A formation energy of -0.522 eV/atom, within 0.020 eV/atom, is the target for a search among 13 crystals of space group Pm that contain sulfur. The calculations use PBEsol in GPAW 26.7.0, one candidate after another. Known values of the mean atomic mass for all candidates:

```
candidate      mean atomic mass (u)
Mg3Zn3TeSe3S2                  58.1
Cu4BiAs2PS4                    64.4
Cd4Te3S                       108.1
Zn6TeSe3S2                     68.4
Zn6Te3Se2S                     80.4
In4TeSeS2                      91.2
MgZn7S8                        46.2
MgZn3S4                        43.6
KInH2S2                        36.7
HgPb3SeS3                     124.7
Sb4SeS3I4                      97.5
Pb4TeSeS2                     137.4
Pt3SnTe2Se3S3                 107.7
```

Earlier results for crystals of space group Pm that contain sulfur show that those with a higher mean atomic mass mostly have a higher formation energy. This guides the choice among the candidates.

For the first candidate, Pb4TeSeS2, the formation energy comes out as -0.451 eV/atom.

To lower the result, a crystal with a lower mean atomic mass is taken: HgPb3SeS3 (124.7 u). Its result is -0.339 eV/atom.

Against the rule of thumb, HgPb3SeS3 moved the result away from the target. The mean atomic mass alone does not decide the outcome. To lower the result, a crystal with a lower mean atomic mass is taken: Sb4SeS3I4 (97.5 u). Its result is -0.432 eV/atom.

A straight line through the two latest results gives about 71.2 u for the mean atomic mass. The nearest candidate left, Zn6TeSe3S2 at 68.4 u, gives -0.650 eV/atom.

A linear estimate from the last two results points to a mean atomic mass of about 85.5 u. The closest remaining candidate is Zn6Te3Se2S, at 80.4 u, which gives -0.532 eV/atom.

The result lies within the tolerance, so this crystal is the one sought. The search took five runs.